I looked for the strain along [100] under uniaxial stress at which the mean nearest-neighbour distance of Zn3Pt3Sn2 (Pmm2) hits 2.656 Å (tolerance 0.001 Å), using r2SCAN in VASP 6.6.1. Runs are only available at -2, -1, 0, +1 and +2 %.

First run at 0 %, result 2.650 Å. Too low, but one run can't show which way to move. A second run at +1 %: 2.648 Å. A linear estimate from the last two runs points to about -3.0 %, so I ran the nearest setting, -2 %: 2.656 Å. This is within the tolerance, and the search is done.